This search looks for the pressure at which the lattice parameter c of TiTaPd2Si4 (Pm) comes to 6.815 Å, within 0.020 Å. Each run uses PBE in the unnamed code. Only the values 0, 2.5, 5 and 10 GPa can be sampled in the calculations.

A first run at 0 GPa yields 7.027 Å. The value so far is too high. We know that pressure usually shortens the lattice parameters. The next run therefore used 5 GPa. It gave 6.804 Å. This meets the target of 6.815 Å within the tolerance. The search ends. By interpolation, the value would be exactly 6.815 Å at about 4.75 GPa.